# Matching a wanted band gap within a set of films with (100) faces

The aim is to find, among 13 films with (100) faces, a crystal whose band gap is 5.75 eV to within 0.10 eV. Candidates are calculated one after another using LDA in VASP. The mean nearest-neighbour distance of each candidate is known from earlier calculations and is listed below.

```
candidate        crystal structure    film  mean nearest-neighbour distance (Å)
HfSnO4(100)                   Cmmm  10.1 Å                                2.005
Zr2TeSO2(100)                 P2_1  11.6 Å                                2.240
Ag2Se(100)                    Cmcm   6.8 Å                                2.523
NaAg2SbS4(100)               I-42m  15.2 Å                                2.412
CaBe2Ge2(100)               P4/nmm   5.9 Å                                2.432
SiO2(100)                 P4_12_12   4.9 Å                                1.623
Rb2PdTe2(100)                 Immm   5.9 Å                                2.923
Ga2O3(100)                    C2/m  11.8 Å                                1.851
ZrPtSi2(100)                Pmn2_1   4.1 Å                                2.490
Al2Ga2InP5(100)               Imm2   7.8 Å                                2.342
FeCoNi(100)                   C2/m  17.8 Å                                2.390
LaLuO3(100)                   Pnma   5.9 Å                                2.124
NbW(100)                      Cmmm   8.0 Å                                2.655
```

Previous calculations on films with (100) faces show that a smaller band gap is mostly found together with a larger mean nearest-neighbour distance. The next candidate is chosen with this in mind.

FeCoNi(100) is calculated first. Its band gap is 0.00 eV.

Since the value falls short of the target, the next candidate has a smaller mean nearest-neighbour distance. This is Ga2O3(100) (1.851 Å), which yields 2.36 eV.

Being too low, the last result points to a smaller mean nearest-neighbour distance. SiO2(100), with 1.623 Å, is calculated next and gives 5.70 eV.

With this result inside the tolerance, the crystal is identified and the search stops.